Our target is a strain normal to the plane of -1.11 % for AlRu (CsCl type), within 0.20 %. We vary the biaxial strain in the (001) plane and calculate each setting with MACE-MPA-0 in MACE 0.3.16. Runs are available at -2.4, -1.2, +1.2 and +2.4 % and at no other setting, so the answer must be one of these.

A first calculation at +1.2 % gives -0.65 %. The value so far is too high. Since a crystal that is stretched in a plane usually gets thinner across it, we move to +2.4 %, which gives -1.25 %. This is within the tolerance, so the search stops here. Exactly -1.11 % corresponds, by interpolation between the runs, to about +2.12 %.